We want to find the biaxial strain in the (010) plane at which the volume per atom of Co5Cu (P2/m) comes to 10.26 Å³, to within 0.04 Å³, and use PBEsol calculations in VASP for this purpose. Runs exist for -3, -1.5, 0, +1.5 and +3 % and for no other settings, so the question has to be answered on this grid.

The first run, at 0 %, gives 10.53 Å³. Our current result is too high. We know from physics that stretching a crystal usually gives it more volume. This points to −1.5 % as the next setting, and the calculation gives 10.33 Å³. That step was not large enough, although the direction was correct. At −3 %, further along, the result is 10.15 Å³. Since −3 % and −1.5 % are adjacent settings and the target of 10.26 Å³ lies between their results, the search cannot be refined any further. Neither result is within the tolerance. We report −1.5 % as the closer one, with 10.33 Å³. Drawing a straight line between the two results, the target would be reached at about −2.1 %.

The table below lists every run described above, in the order in which it was made.

```
strain (%),volume per atom (Å³)
0,10.53
-1.5,10.33
-3,10.15
```